Screening crystals that contain silicon by maximum zone-centre phonon frequency without LO shift

Which of 13 crystals that contain silicon has a maximum zone-centre phonon frequency without LO shift of 1033.64 cm⁻¹, within 30.00 cm⁻¹? We calculated the maximum zone-centre phonon frequency without LO shift one candidate at a time with PET-MAD-S 1.6+D3(BJ) in UPET. Earlier calculations give the mean nearest-neighbour distance of each candidate, listed below.

| candidate | mean nearest-neighbour distance (Å) |
|---|---|
| ZrPtSi (half-Heusler) | 2.6337 |
| ZrSiC2 (P6_3mc) | 1.9498 |
| SrSiAs2 (I-42d) | 2.5338 |
| Si3As4 (P31c) | 2.3511 |
| Hf3Si3N8 (C2) | 1.7918 |
| Si3PbC4 (P3m1) | 1.9135 |
| SiO2 (I4/mcm) | 1.6562 |
| V2MoSiO10 (P-4) | 1.6657 |
| HfSi4C5 (I-4m2) | 1.9158 |
| Zr3Si3N8 (P-6) | 1.8269 |
| Si2SnN4 (Imma) | 1.8566 |
| BaSiN2 (R3m) | 1.9178 |
| Ru4Si3Ge (R3) | 2.3862 |

The choice is guided by earlier results for crystals that contain silicon, in which a larger mean nearest-neighbour distance mostly came with a lower maximum zone-centre phonon frequency without LO shift.

We started with ZrSiC2, which gives 873.75 cm⁻¹. The result is under the target, so the next choice was Hf3Si3N8, with its smaller mean nearest-neighbour distance of 1.7918 Å. It gives 949.20 cm⁻¹. This is too low, so we turned to a crystal with a smaller mean nearest-neighbour distance: V2MoSiO10, whose mean nearest-neighbour distance is 1.6657 Å, gives 1030.58 cm⁻¹. V2MoSiO10 gives 1030.58 cm⁻¹, which meets the target of 1033.64 cm⁻¹ after three runs.